A target Young's modulus among crystals with the Heusler structure that contain gallium

The task is to find, among 8 crystals with the Heusler structure that contain gallium, one with a Young's modulus of 54.87 GPa, give or take 3.00 GPa. Each candidate is calculated in turn with PBE in VASP. Each candidate's formation energy is already known from past calculations. The table gathers them in one place.

| candidate | formation energy (eV/atom) |
|---|---|
| LiGa2Ru | -0.333 |
| LiGa2Pd | -0.520 |
| Li2LaGa | -0.276 |
| LiMg2Ga | -0.182 |
| NaGa2Cd | -0.008 |
| LiGa2Ni | -0.384 |
| LiGa2Pt | -0.616 |
| TiGa2Ag | -0.073 |

Among crystals with the Heusler structure that contain gallium, a higher formation energy usually goes with a lower Young's modulus. The search uses this as a guide.

The search opens with NaGa2Cd. Its Young's modulus is 18.01 GPa. This is below the target. A candidate with a lower formation energy should help, and Li2LaGa has one, at -0.276 eV/atom. Its result is 58.85 GPa. Following a straight line through the last two points leads to a formation energy of about -0.250 eV/atom. Among the remaining crystals, LiMg2Ga is closest, at -0.182 eV/atom. It yields 54.32 GPa. This crystal matches 54.87 GPa closely enough. The search is over.